**Finding a crystal with a given ionisation energy among films that contain arsenic**

There are 13 films that contain arsenic to choose from. The aim is an ionisation energy of 5.431 eV, within 0.030 eV. Candidates are calculated one after the other with LDA in VASP.

The band gap of every candidate is known from earlier calculations. It is shown below.

| candidate | crystal structure | film | band gap (eV) |
|---|---|---|---|
| B6AsP2N3(10-10) | P31m | 13.0 Å | 0.161 |
| Ga2InSbAs2(11-20) | P3m1 | 4.2 Å | 1.270 |
| GaInSbAs(11-20) | P3m1 | 4.2 Å | 1.324 |
| GaAs(10-10) | wurtzite | 3.4 Å | 1.740 |
| GaInAsP(11-20) | R3m | 8.1 Å | 1.093 |
| Al2In3AsP4(11-20) | R3m | 4.0 Å | 1.803 |
| AlGa4As5(010) | Cm | 4.0 Å | 1.518 |
| Al2BiAs(11-20) | R3m | 4.2 Å | 1.502 |
| Ga2SbAs(110) | – | 9 Å, As at the surface | 0.555 |
| AlGaSbAs(11-20) | P3m1 | 4.1 Å | 1.539 |
| In3AsP2(100) | Imm2 | 8.3 Å | 1.091 |
| Ga2AsP(11-20) | R3m | 9.7 Å | 0.687 |
| Ga2In2As3P(11-20) | R3m | 10.2 Å | 0.722 |

Among films that contain arsenic, a larger band gap mostly goes with a higher ionisation energy. Earlier results show this. We use it to choose the next candidate. We start with Ga2InSbAs2(11-20). The calculation gives 5.219 eV. The value is too low. We therefore choose a crystal with a larger band gap. That crystal is AlGaSbAs(11-20), with 1.539 eV. It gives 5.551 eV. A linear estimate from the last two results points to a band gap of about 1.442 eV. The closest remaining candidate is Al2BiAs(11-20), with 1.502 eV. Its result is 5.311 eV. The value lies below the target. So the next candidate should have a larger band gap. We take AlGa4As5(010), whose band gap is 1.518 eV. The result is 5.481 eV. The closest result of the search was 5.481 eV, found for AlGa4As5(010). By the guiding rule and the values obtained, the wanted band gap lies between 1.502 eV and 1.518 eV. None of the untried candidates reaches that range. The search ends at this point.